The question is which of 10 crystals that contain lead reaches a volume per atom of 13.163 Å³, within 0.800 Å³. Candidates are calculated one after another using SevenNet-l3i5 in SevenNet.

Known mean atomic mass of each candidate:

| candidate | mean atomic mass (u) |
|---|---|
| Sn4PbTe5 (I4/mmm) | 132 |
| Zr2HfPb3O9 (Amm2) | 75 |
| BaZrPb2Se7 (Imma) | 109 |
| HfTi2Pb3Se9 (Cmmm) | 107 |
| LiRePb2O6 (Fm-3m) | 70 |
| Al2SnPbO6 (Pmm2) | 48 |
| PbSbAsO6 (P312) | 56 |
| BaSrPb2S6 (I-42m) | 83 |
| CdPbSe2 (R3m) | 119 |
| Pb7Se2S5 (C2/m) | 126 |

Among crystals that contain lead, a higher mean atomic mass has mostly gone with a larger volume per atom in earlier results, so that guides which candidate to try. A first calculation for Pb7Se2S5 gives 27.936 Å³. The value lies above the target. A lower mean atomic mass is called for, and Zr2HfPb3O9, at 75 u, gives 15.011 Å³. A straight line through the last two results puts the target at a mean atomic mass of about 68 u. Of those left, LiRePb2O6 comes nearest (70 u) and gives 12.939 Å³. That matches the target of 13.163 Å³ within the tolerance. Search done after three runs.